This search looks for the biaxial strain in the (0001) plane that gives AlIn3O6 (R3) a strain normal to the plane of 1.67 %, within 0.20 %. All runs use LDA in VASP. The available settings are -1.6, -0.8, +0.8 and +1.6 %. No others can be run.

Run 1, at +1.6 %: -1.50 %. Current value: too low. Since a crystal that is stretched in a plane usually gets thinner across it, the search moves toward +0.8 %. The run at +0.8 % gives -0.76 %. Drawing a straight line through the two latest runs points to about -1.83 %. So the next run is at -1.6 %, which gives 1.59 %. This is close enough. The search is complete after three runs.